**Search for a specified bulk modulus in crystals with the rock-salt structure**

This section identifies which of 8 crystals with the rock-salt structure reaches a bulk modulus of 250 GPa to within 5 GPa. Each candidate is calculated in turn with HSE06 in the unnamed code.

Earlier calculations give the mean nearest-neighbour distance for every candidate, as listed in the following table.

| candidate | mean nearest-neighbour distance (Å) |
|---|---|
| GaP | 2.56 |
| GaTe | 2.93 |
| InSe | 2.93 |
| GaAs | 2.66 |
| GaSb | 2.87 |
| MgTe | 2.96 |
| GaN | 2.10 |
| TaGe | 2.61 |

Earlier results for crystals with the rock-salt structure link a larger mean nearest-neighbour distance to a lower bulk modulus in most cases, and the candidates are chosen accordingly.

For GaSb, the first candidate, the bulk modulus comes out as 63 GPa. To raise the result, we select GaN, with a smaller mean nearest-neighbour distance of 2.10 Å. Its value is 251 GPa. This crystal is therefore the one sought, found after two runs.